Determination of the share of Ge replaced by Si at which K3AuGe4 (Pmmn) attains a specified density

For K3AuGe4 (Pmmn), runs with PBEsol in VASP were used to locate the share of Ge replaced by Si that gives a density of 3.149 g/cm³ ± 0.060 g/cm³. Calculations are available only at the following settings: 0, 37.5, 62.5, 75 and 100 %.

The search begins at 0 %, where the result is 4.236 g/cm³. The search began at the end of the range of settings. That result exceeded the target, which leaves settings in only one direction. Accordingly, 62.5 % followed, with a result of 3.537 g/cm³.

From the last two points, a linear estimate puts the target at roughly 97 %. The nearest setting is 100 %, where the result is 3.111 g/cm³. As the result falls within the tolerance, the search is complete.